One of 9 crystals of space group P1 with a longitudinal speed of sound of 4.8 km/s, within a tolerance of 0.1 km/s, is sought. The candidates are calculated in turn with MACE-MPA-0, using MACE. From earlier calculations, the volume per atom is known for each of the candidates. The table below gives these values.

```
candidate    volume per atom (Å³)
MgTiS3                     20.166
ScInSiSnO7                 13.478
ScAl3Ga4O12                10.762
Zn12Te10SeS                28.395
CaMgGe4O10                 11.397
ZrHf2Ge3N8                 12.726
Al2Ga4As5P                 23.185
Na3AgGe2S6                 25.023
ScAlGa2O6                  11.173
```

The selection makes use of the observation, from earlier results for crystals of space group P1, that a larger volume per atom is mostly accompanied by a lower longitudinal speed of sound.

A value of 6.9 km/s results for CaMgGe4O10, the first candidate. A crystal with a larger volume per atom is needed because the last value is too high. The choice falls on Al2Ga4As5P (volume per atom 23.185 Å³), which gives 5.3 km/s. A linear estimate from the last two results puts the target at a volume per atom of about 26.869 Å³. The closest remaining candidate is Zn12Te10SeS (28.395 Å³), for which 3.8 km/s is obtained. From a straight line through the two most recent results, a volume per atom of about 24.922 Å³ is expected to meet the target. The next candidate is Na3AgGe2S6, whose volume per atom of 25.023 Å³ comes closest, and the result is 4.0 km/s. After four runs, the search was ended without a match. On the basis of the results obtained and the rule that guided the search, the wanted crystal would be expected to have a volume per atom between 23.185 Å³ and 25.023 Å³, but none of the untried candidates falls in that interval. The closest result was obtained for Al2Ga4As5P, with 5.3 km/s.